The question was which of 15 crystals that contain tungsten had a density of states near the Fermi level of 0.636 states/eV per atom, within 0.030 states/eV per atom. The density of states near the Fermi level was calculated for one candidate at a time with r2SCAN in GPAW. The calculations used structures previously relaxed with PBEsol. The candidates are listed below with their known mean atomic mass.

| candidate | structure | mean atomic mass (u) |
|---|---|---|
| Co3W3SiGe2 | P-62m | 100.2 |
| WSe3 | ReO3 type | 105.2 |
| WMoC2 | P6_3/mmc | 76.0 |
| CuW2 | fluorite | 143.7 |
| WMoSi2Ge2 | C2/m | 80.2 |
| TaNbW2 | Pmmm | 160.4 |
| TaW2Mo | Pmmm | 161.1 |
| Nb3WC2 | Cm | 81.1 |
| WMoSi3Ge | Cm | 72.8 |
| Nb2VW3 | Cmmm | 131.4 |
| WGe | Pmma | 128.2 |
| WSiGe | Cmmm | 94.9 |
| WSiGe | I4mm | 94.9 |
| HfW | CsCl type | 181.2 |
| In2WMoAs2 | C2/m | 109.9 |

In earlier results for crystals that contain tungsten, those with a higher mean atomic mass tended to have a higher density of states near the Fermi level. Candidates were chosen with this in mind.

WGe was calculated first. Its density of states near the Fermi level was 0.890 states/eV per atom. The value lay above the target, so WSe3, with a lower mean atomic mass (105.2 u), followed. It gave 0.654 states/eV per atom. The search ended here, since this was the crystal that had been sought.